## Finding the biaxial strain in its plane that gives WSe2 (single layer) a chosen mean nearest-neighbour distance

For WSe2 (single layer), a mean nearest-neighbour distance of 2.549 Å is targeted, with a tolerance of 0.001 Å. The biaxial strain in its plane is varied, and each setting is calculated with SevenNet-l3i5 in SevenNet. Each calculation must use one of the settings -0.5, 0, +0.5 and +1 %. Settings outside this list are not available.

The search begins at 0 %, which gives 2.552 Å. It is known that stretching a crystal usually moves its atoms apart. With the current value too high, this fixes the side on which the next setting lies. The run at -0.5 % gave 2.549 Å. The target was 2.549 Å, and this result lies within the tolerance. The search therefore ends.